# Selecting among crystals with the rock-salt structure by maximum zone-centre phonon frequency without LO shift

Which of 14 crystals with the rock-salt structure has a maximum zone-centre phonon frequency without LO shift of 98.6 cm⁻¹, within 20.0 cm⁻¹? The maximum zone-centre phonon frequency without LO shift is determined for one candidate at a time with the unnamed code using r2SCAN.

As a starting point, the bulk modulus of every candidate is available from earlier calculations, and these values are given in the following table.

```
candidate	bulk modulus (GPa)
KCl	19.16
NbN	324.50
SnAs	72.55
HfN	283.57
TlCl	22.12
ZrN	263.99
RbF	30.22
TiN	297.04
SnSb	57.66
BaTe	30.67
PbSe	51.54
ThN	186.35
InS	66.26
SiGe	90.21
```

Since earlier results for crystals with the rock-salt structure show that those with a higher bulk modulus mostly have a higher maximum zone-centre phonon frequency without LO shift, the bulk modulus of each candidate offered a guide to where its maximum zone-centre phonon frequency without LO shift would lie.

1. TlCl is taken as the first candidate and yields 74.8 cm⁻¹.
2. The value lies below the target, which points to a candidate whose bulk modulus is higher. For BaTe, with 30.67 GPa, the result is 93.5 cm⁻¹.

This crystal is therefore the one that was sought, and the search ended there.